**Maximum zone-centre phonon frequency without LO shift of MgCO3 (R-3c) as a function of biaxial strain in the (10-10) plane**

We search for the biaxial strain in the (10-10) plane that brings the maximum zone-centre phonon frequency without LO shift of MgCO3 (R-3c) to 1452 cm⁻¹ within 1 cm⁻¹, using PBEsol in VASP 6.6.1. The available runs cover -0.8, 0, +0.8 and +1.6 % and no settings in between.

The first run, at 0 %, gives 1449 cm⁻¹. That lies below the target. One run cannot show which way to move, so the next run goes to +1.6 % and gives 1440 cm⁻¹.

The linear estimate from the last two runs puts the target near −0.53 %. We run the closest setting, −0.8 %, and get 1456 cm⁻¹. No setting meets the tolerance. The target of 1452 cm⁻¹ lies between the results for the neighbouring settings −0.8 % and 0 %, but neither result comes close enough. The nearer one is 0 %, with 1449 cm⁻¹, and a straight line between the two results reaches the target at about −0.34 %.